### Adjustment of strain along [110] under uniaxial stress to reach the required volume per atom of BaMnSb2 (I4/mmm)

The task is to determine the strain along [110] under uniaxial stress that brings the volume per atom of BaMnSb2 (I4/mmm) to 29.161 Å³ within 0.010 Å³. All runs use PBEsol in VASP. Only the settings 0, +0.5, +1 and +1.5 % can be run.

The search starts at 0 %, which gives 28.959 Å³. The current value is too low. Since stretching a crystal usually gives it more volume, the next run uses +1 %. It gives 29.094 Å³.

The last two runs, joined by a straight line, give an estimate of about +1.50 %. The next run is at +1.5 %, the nearest setting available, and gives 29.162 Å³. This satisfies the tolerance, so no further runs are needed. Total: three runs.